# A target maximum zone-centre phonon frequency without LO shift among crystals of space group P6/mmm

We search 9 crystals of space group P6/mmm for a maximum zone-centre phonon frequency without LO shift of 789 cm⁻¹ within 30 cm⁻¹, calculating each candidate separately with PBE in Quantum ESPRESSO.

From earlier calculations, the volume per atom of every candidate is known:

| candidate | volume per atom (Å³) |
|---|---|
| TaB2 | 9.207 |
| Li3N | 11.060 |
| LaRu3Si2 | 16.851 |
| VB2 | 7.831 |
| Li2La | 26.747 |
| WO3 | 15.380 |
| NaHg2 | 25.797 |
| NbB2 | 9.265 |
| ZrTi2 | 19.386 |

This trend holds for crystals of space group P6/mmm in earlier results: as the volume per atom gets larger, the maximum zone-centre phonon frequency without LO shift mostly gets lower. It guides which candidate comes next.

For LaRu3Si2, the first candidate, the calculation yields 409 cm⁻¹.

Since the value is too low, we move to a smaller volume per atom and calculate VB2 (7.831 Å³), which yields 919 cm⁻¹.

A linear estimate from the last two results places the target near a volume per atom of 10.130 Å³. The closest remaining candidate is NbB2, at 9.265 Å³, which yields 787 cm⁻¹.

With this result inside the tolerance, the search is complete.